## Searching cadmium-doped crystals for a target maximum gap near the Fermi level

Which of 9 cadmium-doped crystals has a maximum gap near the Fermi level of 6.619 eV, within 0.050 eV? We calculated the maximum gap near the Fermi level with LDA in CP2K, one candidate at a time. The table below lists the distance to the site's neighbours of each candidate from earlier calculations.

| candidate | crystal structure | defect | mean distance to neighbours (Å) |
|---|---|---|---|
| ZnIn2Se4 | I-4 | Cd-doped, cell of 35 atoms | 2.6100 |
| GaP | zinc blende | Cd-doped, cell of 32 atoms | 2.4677 |
| AlAs | zinc blende | Cd-doped, cell of 32 atoms | 2.5719 |
| ZnCu2GeS4 | I-42m | Cd-doped, cell of 40 atoms | 2.4922 |
| GaSe | P-6m2 | Cd-doped, cell of 32 atoms | 2.5542 |
| HgCN2 | P2_1/c | Cd-doped, cell of 32 atoms | 2.2204 |
| ZnTe | P6_422 | Cd-doped, cell of 24 atoms | 2.7894 |
| GaIn2P3 | P3m1 | Cd-doped, cell of 24 atoms | 2.4836 |
| AlF3 | R-3c | Cd-doped, cell of 32 atoms | 2.0892 |

We guided the choice by a trend seen in earlier results for cadmium-doped crystals. Those with a larger distance to the site's neighbours mostly show a smaller maximum gap near the Fermi level.

For Cd-doped AlAs, the first candidate, the maximum gap near the Fermi level is 1.394 eV.

The value is too low. The next candidate, Cd-doped AlF3, has a smaller distance to the site's neighbours of 2.0892 Å and gives 6.606 eV.

Its value matches 6.619 eV within the tolerance, so this crystal is the one we looked for.